Calculations with MACE-MPA-0 in MACE, one candidate at a time, look for a maximum zone-centre phonon frequency without LO shift of 780.27 cm⁻¹ within 20.00 cm⁻¹ among 11 crystals that contain tantalum. Known mean atomic mass of each candidate:

```
candidate	structure	mean atomic mass (u)
Ta3NbC4	Pm-3m	85.47
HfTa3As2C2	P3m1	111.90
La2TaAlO7	Cmmm	54.34
TaSi2	Fddd	79.04
ZrTaCo4Si4	C2/m	62.02
TaSbS5	I4mm	66.14
Ta4NbCr3C4	Pm	85.06
TaNbCo4	F-43m	84.93
Na3TaH6O7	R3	21.64
TaNbCo2Ru2	Imm2	98.98
TaNbS5	Immm	62.02
```

Earlier results for crystals that contain tantalum show that a higher mean atomic mass mostly goes with a lower maximum zone-centre phonon frequency without LO shift. This guides the choice of candidates.

1. First candidate: TaNbCo4, 324.36 cm⁻¹.
2. Since the target is undershot, the next candidate is TaSbS5, whose mean atomic mass is lower at 66.14 u, and it returns 443.20 cm⁻¹.
3. Below the target, so a lower mean atomic mass is tried next. La2TaAlO7, at 54.34 u, gives 785.43 cm⁻¹.

Match found after three runs: this crystal meets 780.27 cm⁻¹ within tolerance.